This memo tracks a search: for Al6GaAs7 (R3m), what shear strain between [0001] and [1-100] brings the minimum direct gap to 1.18 eV within 0.01 eV? Each run uses PBE in VASP 6.6.1. The choice is restricted to the settings we can actually run, which are 0, +1.12, +2.25 and +3.38 %.

First up is 0 %, giving 1.20 eV.

Too high at the very first setting, which was already at the edge of the range. So the search can only continue on one side, and +2.25 % is the next stop. It returns 1.15 eV.

A straight line through the last two runs reaches the target at about +0.9 %. The nearest available setting is +1.12 %, which gives 1.18 eV.

That result is within the tolerance, which wraps up the search after three runs.

The runs described above are gathered in the following table, listed in the order they were run.

| strain (%) | minimum direct gap (eV) |
|---|---|
| 0 | 1.20 |
| 2.25 | 1.15 |
| 1.12 | 1.18 |